I want the biaxial strain in the (10-10) plane at which the density of NbVPC (P-6m2) reaches 6.583 g/cm³, within 0.010 g/cm³. I calculate it with PBEsol in VASP 6.6.1. Only -2.4, -1.6, -0.8 and 0 % can be computed, so I stay with those.

At 0 % the result is 6.427 g/cm³. Current result: too low. Because stretching a crystal usually lowers its density, the next setting is −0.8 %. It gives 6.489 g/cm³. Closer, not there yet. I continue to −1.6 % and get 6.552 g/cm³. The last step went the right way, only not far enough. At −2.4 % the result is 6.613 g/cm³. I found no setting within the tolerance. Between the neighbours −2.4 % and −1.6 % the result passes 6.583 g/cm³, at about −2.01 % if I draw a straight line. The nearer of the two is −2.4 %, with 6.613 g/cm³.